### Which thickness of a film with (11-20) faces gives ZrWC2 (P-6m2) the right work function

At which thickness of a film with (11-20) faces does ZrWC2 (P-6m2) reach a work function of 3.454 eV, within 0.010 eV? We answer that by running PBEsol calculations in GPAW. We can only run it at 4.6, 6.1, 7.6 and 9.1 Å, so those are the settings to pick from.

We start at 6.1 Å and get 3.502 eV.

That's too high, and from one run we can't tell which way to go, so we try 9.1 Å. It gives 3.417 eV.

The target lies between the results at 6.1 Å and 9.1 Å, so we try 7.6 Å, which sits between them. It gives 3.448 eV.

So we're within the tolerance, and that ends the search.